# Identification of a crystal with a specified minimum direct gap among crystals of space group Pmm2

A minimum direct gap of 4.90 eV, within 0.20 eV, is the target of this search among 14 crystals of space group Pmm2. For each candidate, the minimum direct gap is obtained from a separate HSE06 calculation in VASP 6.6.1. Relaxed structures from PBEsol served as input for the calculations reported here.

The mean atomic mass of each candidate is already known and is listed in the following table.

```
candidate,mean atomic mass (u)
SrCaHfTiO6,45.0
AlGaInSb3,96.1
Ba2ZrTiO6,51.0
SrPbAsI,124.2
Si5Ge3,44.8
Al3InSb2As2,73.6
Al3GaSb2As2,68.0
Ca2TiSnO6,34.3
Al4SbAs3,56.8
CdHgTeSe,129.9
AlTlAsP,84.3
CaTi2SnO6,35.1
Ba2LaTaO6,69.1
Sr2NbBiO6,57.3
```

Earlier results for crystals of space group Pmm2 show that those with a higher mean atomic mass mostly have a smaller minimum direct gap. This is used to guide the choice of candidates. The first candidate is SrPbAsI, for which a minimum direct gap of 1.63 eV is obtained. This result is below the target, so a crystal with a lower mean atomic mass is taken next: Al3GaSb2As2, whose mean atomic mass is 68.0 u. It gives 1.28 eV. The result for Al3GaSb2As2 moved away from the target, contrary to the rule of thumb, which shows that the mean atomic mass is not the only factor. The search is continued. A lower mean atomic mass is sought in the next candidate because the last result lies below the target. This leads to Ca2TiSnO6, with 34.3 u, which gives 4.98 eV. This is within the tolerance around the target of 4.90 eV, so this crystal is the one sought. The search is ended after three runs.